A search over strain along [11-20] under uniaxial stress for a target volume per atom in LaH2F (P6/mmm)

We want to find the strain along [11-20] under uniaxial stress at which LaH2F (P6/mmm) has a volume per atom of 16.48 Å³, to within 0.01 Å³. The calculations are done with SevenNet-l3i5+D3(BJ) in SevenNet. For this question, only the settings -3, -2, -1 and 0 % are open to us in the runs.

We start at -3 % and obtain 16.26 Å³.

Known from physics: stretching a crystal usually gives it more volume. With the current value too low, the search moves to -2 % and obtains 16.33 Å³.

Drawing a straight line through the last two results, we expect the target near +0.1 %. The closest setting we can use is 0 %. It gives 16.49 Å³.

The search ends at 0 %: the value 16.49 Å³ meets the target of 16.48 Å³, after three runs.